### A target volume per atom among crystals of space group P3m1

The question here is which of 9 crystals of space group P3m1 has a volume per atom of 9.82 Å³, within 0.70 Å³. The volume per atom is calculated with PBEsol in Quantum ESPRESSO, one candidate at a time.

The mean atomic mass of each candidate is already known and is listed below.

| candidate | mean atomic mass (u) |
|---|---|
| Hg2SeS | 128 |
| V3Ga2WC2 | 63 |
| In3Sb2N | 100 |
| BaGaSnH | 82 |
| LiCuO2 | 26 |
| Mg5HgTe3S3 | 67 |
| HfV2CN2 | 53 |
| Si7GeSnC7 | 30 |
| NiCuSe2 | 70 |

Earlier results for crystals of space group P3m1 show that those with a higher mean atomic mass mostly have a larger volume per atom. This guides the choice of the next candidate.

We start with NiCuSe2. Its volume per atom is 17.90 Å³. The value is too high, which points to a lower mean atomic mass. The next choice, Si7GeSnC7 at 30 u, yields 11.96 Å³. The result lies above the target, so the search moves to a lower mean atomic mass. LiCuO2, at 26 u, gives 9.40 Å³. This is the crystal we were looking for, and the search ends here.